**Finding the strain along [11-20] under uniaxial stress that gives MgZnGe2O6 (R3) a chosen density**

The aim is to find the strain along [11-20] under uniaxial stress giving MgZnGe2O6 (R3) a density of 5.65 g/cm³, accurate to 0.01 g/cm³. Each run is a rigid-ion Morse calculation in LAMMPS. We can run calculations at -2.4, -1.2, 0, +1.2 and +2.4 % and at no other settings.

A first calculation at −1.2 % yields 5.62 g/cm³. As stretching a crystal usually lowers its density, and the result so far is too low, −2.4 % is tried next. It yields 5.65 g/cm³. That is close enough to the target of 5.65 g/cm³, and the search stops after two runs.